The task is to find, among 12 crystals of space group I-4 that contain nitrogen, a crystal whose minimum direct gap is 1.16 eV. A deviation of 0.10 eV is allowed. The calculations use LAK in VASP, one crystal after another. The crystal structures were relaxed beforehand with r2SCAN.

Each candidate comes with a known mean atomic mass, shown in the table.

\begin{tabular}{lr}
\hline
candidate & mean atomic mass (u) \\
\hline
AlIn2BN4 & 40.4 \\
YAlIn2N4 & 50.2 \\
Al4GaN5 & 24.8 \\
HfSi5N8 & 30.8 \\
AlIn2AsN4 & 48.4 \\
AlGaIn2N4 & 47.8 \\
HfSn5N8 & 63.1 \\
SiGe5N8 & 35.9 \\
Ga4As2PN & 59.2 \\
HfGe5N8 & 46.7 \\
Al4As2PN & 37.8 \\
In4As2PN & 81.8 \\
\hline
\end{tabular}

Earlier results for crystals of space group I-4 that contain nitrogen show that those with a higher mean atomic mass mostly have a smaller minimum direct gap. We use this to choose the next candidate. We start with HfSi5N8. The result is 4.39 eV. The value exceeds the target. Next is HfSn5N8, with a higher mean atomic mass, namely 63.1 u. The calculation gives 1.11 eV. This crystal is the one we were looking for.